We seek the biaxial strain in the (001) plane at which ZrHfNbN3 (Imm2) has a mean nearest-neighbour distance of 2.202 Å, to within 0.001 Å, and determine it with PET-OMAD-S calculations in UPET 0.3.1. For this question the available settings are -0.8, 0, +0.8 and +1.6 %, and the answer must be drawn from among them.

A first calculation at 0 % yields 2.214 Å.
The value so far is too high. Since stretching a crystal usually moves its atoms apart, the next setting lies on the side that corrects this, and it is −0.8 %. It gives 2.202 Å.
The result meets the target of 2.202 Å within the tolerance, which ends the search after two runs.